Among 10 crystals of four elements, a crystal with a maximum zone-centre phonon frequency without LO shift of 133.48 cm⁻¹, within 10.00 cm⁻¹, is sought. Candidates are calculated one after the other with MACE-MPA-0 in MACE 0.3.16. For each candidate, the bulk modulus has been determined in earlier calculations. These values are collected in the table below.

```
candidate          bulk modulus (GPa)
ScAlInN3 (P3m1)                 205.0
MgZnIn4O8 (F-43m)               129.8
Sr2HfSnO6 (P4/m)                144.8
Al4GaAsP4 (Cm)                   91.6
Zr2TiMo2N5 (R-3m)               244.6
AgSnTeSe (R3m)                   48.0
Na2TaNbO6 (R-3)                 133.6
Mg2Al3GaO8 (C2/m)               189.8
GeSnPb4C4 (Imm2)                 72.4
Fe2NiPtB4 (Pm)                  256.2
```

Among crystals of four elements, a higher bulk modulus has mostly been found together with a higher maximum zone-centre phonon frequency without LO shift in earlier results. The choice of the next candidate is guided by this.

1. A first calculation was made for Mg2Al3GaO8, giving 721.21 cm⁻¹.
2. That is too high, so the next candidate should have a lower bulk modulus: AgSnTeSe, with a bulk modulus of 48.0 GPa. It gives 135.03 cm⁻¹.

The result matches the target, 133.48 cm⁻¹, and this crystal is accepted. The search is completed after two runs.